**The change in volume per atom of point defects in crystals that contain molybdenum and the search for a match**

The task is to find which of 11 point defects in crystals that contain molybdenum has a change in volume per atom of -2.455 %, give or take 0.200 %. Each candidate is calculated in turn with r2SCAN+D3(BJ), using VASP.

The starting point is the distance to the site's neighbours of each candidate, which earlier calculations have already supplied:

| candidate | crystal structure | defect | mean distance to neighbours (Å) |
|---|---|---|---|
| WMo3S8 | Pmm2 | Sb-doped, cell of 24 atoms | 2.7703 |
| TiMo3Te8 | Pm | 12.5% Bi | 2.9135 |
| W3MoTe8 | Pmm2 | Br-doped, cell of 24 atoms | 2.6175 |
| Mo4Te3S5 | Cm | 25% Sc | 2.6527 |
| TiMoTe2Se2 | P3m1 | P-doped, cell of 24 atoms | 2.3914 |
| Mo4Se5S3 | P3m1 | 20% P | 2.4078 |
| Mo2TeSeS2 | P3m1 | As-doped, cell of 24 atoms | 2.5381 |
| Mo4Se7S | R3m | I-doped, cell of 24 atoms | 2.8070 |
| WMoSe2S2 | P-3m1 | Nb-doped, cell of 36 atoms | 2.5032 |
| TiMoS4 | P-6m2 | In-doped, cell of 24 atoms | 2.5600 |
| NbMoSe4 | P-6m2 | W-doped, cell of 24 atoms | 2.5404 |

In earlier results for point defects in crystals that contain molybdenum, the distance to the site's neighbours and the change in volume per atom have mostly risen together, so that a larger distance to the site's neighbours meant a larger change in volume per atom. The search follows this trend.

The calculation for As-doped Mo2TeSeS2, the first candidate, gives -1.082 %.

To bring the value down toward the target, we take Mo4Se5S3 with 20% P, with a smaller distance to the site's neighbours of 2.4078 Å. Its result is -2.435 %.

That result lies within the tolerance, which makes this crystal the one being sought. The search ends after two runs.